### Tuning the band gap of TiSiC2 (R3m) by strain along [0001] under uniaxial stress

Target: band gap of 1.140 eV for TiSiC2 (R3m), within 0.010 eV. Setting to vary: strain along [0001] under uniaxial stress. Calculations with PBEsol in GPAW. We can compute at 0, +1.2, +2.4 and +3.6 % and at no other settings.

Run 1, at 0 %, gives 1.231 eV. The first run used the setting at one end of the range. Its value was too high. Only settings on one side are left, so +2.4 % is next. It gives 1.179 eV. A line through the last two points hits the target near +4.2 %. Closest option is +3.6 %. Got 1.111 eV. None of the settings gives a result within the tolerance. The target, 1.140 eV, lies between the results of the neighbours +2.4 % and +3.6 %. +3.6 % is nearest, with 1.111 eV. A straight line between them gives about +3.1 % at the target.